We want to find the biaxial strain in the (001) plane at which ZnS (zinc blende) has a mean nearest-neighbour distance of 2.326 Å, allowing 0.001 Å either way. Each run is a calculation with PBEsol in Quantum ESPRESSO 7.5. Runs are available at -0.8, 0, +0.8 and +1.6 % and at no other settings.

Our starting point is 0 %, which gives 2.317 Å.

The value so far is too low. We know that stretching a crystal usually moves its atoms apart, so the next setting to try is +1.6 %. It gives 2.327 Å.

This result is close enough to the target, so the search stops after two runs.